We asked at which pressure the mean nearest-neighbour distance of TiTaWN3 (Pm) reaches 2.1433 Å, to within 0.0004 Å, and answered this with PBEsol calculations in Quantum ESPRESSO. Only the settings 0, 1.5, 3 and 4.5 GPa are accessible in these calculations.

At 0 GPa, the first calculation yields 2.1491 Å. Our value is too high. We know that pressure usually brings the atoms closer together, so the next setting to try is 3 GPa, and it yields 2.1433 Å. That result lies within the tolerance, so the search stops after two runs.